In this example, runs with MACE-MPA-0 in MACE 0.3.16 are made at different settings of strain along [001] under uniaxial stress until the volume per atom of ScCrH2 (Pmmm) lies within 0.005 Å³ of 10.524 Å³. Only the settings -1, 0, +1 and +2 % can be computed.

A first calculation at +1 % gives 10.496 Å³. Result so far: too low. Physical basis for the next step: stretching a crystal usually gives it more volume. Next setting: +2 %, giving 10.527 Å³. Since this value is within the tolerance, no further run is needed. In total, the search took two runs.